Search over share of Al replaced by Ga for a chosen band gap of Al2AsP (Pmn2_1)

I looked for the share of Al replaced by Ga that gives Al2AsP (Pmn2_1) a band gap of 1.273 eV, allowing 0.010 eV either way. The calculations use AM05 in Quantum ESPRESSO. Before these calculations I relaxed the structures with PBEsol. The available runs cover 0, 25, 50, 75 and 100 % and nothing in between.

Starting at 0 %, I obtain 1.310 eV. My first run used a setting at one end of the available range, and the value came out too high. That left only the settings on one side. I ran 50 % next, and it gave 1.242 eV. Drawing a straight line through the last two results puts the target at about 27 %. At 25 %, the nearest setting I can use, the result is 1.295 eV. I found no setting that works. 25 % and 50 % are neighbouring settings, and the target of 1.273 eV lies between their results, but neither result is within the tolerance. The closer one is 25 %, at 1.295 eV. A straight line between the two results reaches the target at about 35 %.